### Which biaxial strain in the (0001) plane gives the mean nearest-neighbour distance we want for ScSbTeSe2 (R3m)

Goal: find the biaxial strain in the (0001) plane that brings the mean nearest-neighbour distance of ScSbTeSe2 (R3m) to 2.830 Å, give or take 0.001 Å. Method: PBE+D3(BJ), code: VASP 6.6.1. The setup allows runs at -0.8, 0, +0.8 and +1.6 % and at nothing in between.

A first calculation at 0 % yields 2.817 Å. The value so far is too low. Since stretching a crystal usually moves its atoms apart, the next setting to try is +0.8 %, which gives 2.823 Å.

From the last two runs, a straight line predicts the target at roughly +1.73 %. The nearest setting on offer is +1.6 %. It yields 2.830 Å. This is within the tolerance, and the search is complete after three runs.